The aim is to find the biaxial strain in the (100) plane at which MoSeS (C2/m) has a band gap of 0.711 eV, within 0.005 eV. The runs were made with LDA in CP2K 2026.2. Structural relaxation had been done earlier, with PBE+D3(BJ). Runs are possible at -2, -1, 0, +1 and +2 %, and not at any setting in between.

At -2 %, the first run yields 0.772 eV.

The first run used a setting at one end of the available range, and its result was too high. Only settings on one side of it remain, so the next run uses -1 %, which gives 0.742 eV.

Drawing a straight line through the two latest points puts the target at roughly 0.0 %. At 0 %, the nearest available setting, the result is 0.713 eV.

This is within the tolerance of the target, so the search ends after three runs.

Below, the same runs are summarized in a single table, ordered as they were carried out.

```json
[
  {"strain (%)": -2, "band gap (eV)": 0.772},
  {"strain (%)": -1, "band gap (eV)": 0.742},
  {"strain (%)": 0, "band gap (eV)": 0.713}
]
```